**The density of ZnO (rock salt) as a function of share of Zn replaced by Cd**

Calculations with vdW-DF3-opt2, performed in Quantum ESPRESSO, are used to determine the share of Zn replaced by Cd at which the density of ZnO (rock salt) equals 8.0 g/cm³ to within 0.1 g/cm³. Within this study, a crystal can be evaluated at 0, 25, 50, 75 and 100 % only.

The initial setting is 50 %. This gives 7.4 g/cm³. The result lies below the target. To establish which way to proceed, the calculation is repeated at 0 %, with the result 6.8 g/cm³. Drawing a straight line through the two most recent points, one expects the target at roughly 100 %. The run at 100 %, the nearest available setting, gives 8.0 g/cm³. The target of 8.0 g/cm³ is thereby met within the tolerance, and the search stops here.

For reference, all runs discussed so far are collected below, in chronological order.

| share replaced (%) | density (g/cm³) |
|---|---|
| 50 | 7.4 |
| 0 | 6.8 |
| 100 | 8.0 |